## Which share of Cd replaced by Mg gives Cd6Te3Se2S (Cm) the lattice parameter a we want

This search looks for the share of Cd replaced by Mg that gives Cd6Te3Se2S (Cm) a lattice parameter a of 15.9800 Å, within 0.0200 Å. All runs use PET-OMAD-S in UPET. The available settings are 0, 16.7, 66.7, 83.3 and 100 %, and no others can be run.

Our first run is at 83.3 %, with a result of 16.0591 Å.

That is too high, and from one run we cannot tell which way to go, so the second run is at 100 %. It gives 15.9841 Å. This falls inside the tolerance, so the search is finished.